## Search for the share of Y replaced by Sc that sets the longitudinal speed of sound of YAg (CsCl type)

The aim is to find the share of Y replaced by Sc at which YAg (CsCl type) has a longitudinal speed of sound of 4.56 km/s, within 0.03 km/s. The longitudinal speed of sound is calculated with PBEsol in VASP 6.6.1. Calculations are available only at 0, 25, 50, 75 and 100 %.

We start at 25 %, which gives 4.10 km/s. The result is too low. With only one point the direction is unknown, so the next run is at 75 %, giving 4.39 km/s.

The target is not yet reached in this direction. At 100 %, further on, the value is 4.54 km/s. This run is within the tolerance, and the search concludes after three runs.

The following table collects every run described above, ordered as they were carried out.

| share replaced (%) | longitudinal speed of sound (km/s) |
|---|---|
| 25 | 4.10 |
| 75 | 4.39 |
| 100 | 4.54 |